# The number of layers that gives WSeS (R3m) a chosen minimum direct gap

Task: find the number of layers at which the minimum direct gap of WSeS (R3m) reaches 1.9 eV, within 0.1 eV. Calculations with WC in SIESTA answer this. These calculations used structures already relaxed with PBE+D3(BJ). The available settings are 1, 2, 3 and 4 layers, and nothing in between can be run.

Starting at 2 layers yields 1.4 eV. That is too low. One run cannot show which way to go, so a second one follows at 1 layer. It gives 1.9 eV. This lies within the tolerance. Done in two runs.